The minimum optical phonon frequency of Sc2PBr (P4/mmm) should reach 25.7 cm⁻¹ within 4.0 cm⁻¹. The pressure is varied to find the point. Method: PET-MAD-S 1.6, program: UPET 0.3.1. Calculations can be done for 0, 4, 8 and 12 GPa and for no other settings.

The first run is at 8 GPa. It gives 87.1 cm⁻¹. This is too high. One run does not show which way to go, so a second run is made at 4 GPa. It gives 65.3 cm⁻¹. By a straight line through the last two results, the target lies near -3.3 GPa. 0 GPa is the closest setting available. It yields 25.2 cm⁻¹. The target was 25.7 cm⁻¹. This result is within the tolerance. No further runs are needed.